## The volume per atom of ScTiN2 (Pmmn) as a function of strain along [010] under uniaxial stress

At which strain along [010] under uniaxial stress does the volume per atom of ScTiN2 (Pmmn) come to 10.227 Å³, within 0.010 Å³? We answer this with calculations using PET-MAD-S 1.6 in UPET 0.3.1. Only the settings -2, -1, 0, +1 and +2 % were available for the calculations.

The first run, at 0 %, gives 10.361 Å³. The value so far is too high. Since stretching a crystal usually gives it more volume, the next setting should lie on the side that corrects this, so we try -2 %, which gives 10.225 Å³. Since the result now agrees with the target within the tolerance, no further runs are needed. From interpolation between the runs, exactly 10.227 Å³ corresponds to roughly -1.97 %.